For NaLiO (P4/nmm), the biaxial strain in the (001) plane is varied until the static permittivity lies within 0.06 of 9.15. The static permittivity at each setting is calculated with PBEsol in VASP 6.6.1. Runs are available only at -2.4, -1.6, -0.8 and 0 %.

Run 1 at 0 %: 10.04. With the first run at an end of the range and its result too high, the remaining candidates lie on one side. -1.6 % is run next and gives 9.19. This is within the tolerance, and the search ends.